### Adjusting the in-plane stress of YGa9In2N12 (P1) by varying the biaxial strain in the (010) plane

At which biaxial strain in the (010) plane does the in-plane stress of YGa9In2N12 (P1) reach -8.01 GPa, within 0.80 GPa? This is answered by calculations with MACE-MPA-0 in MACE. Within this protocol, a run can be made at each of -3, -1.5, +1.5 and +3 %, and at no setting outside this list.

Starting at +3 %, the result is 6.98 GPa. The present result is too high, and more stretching needs more tensile stress. This points to +1.5 % as the next setting. There the value comes out at 3.68 GPa. A straight line through the last two runs reaches the target at about -3.8 %. The nearest available setting is -3 %, which gives -8.45 GPa. That is within the tolerance, and no further run is needed.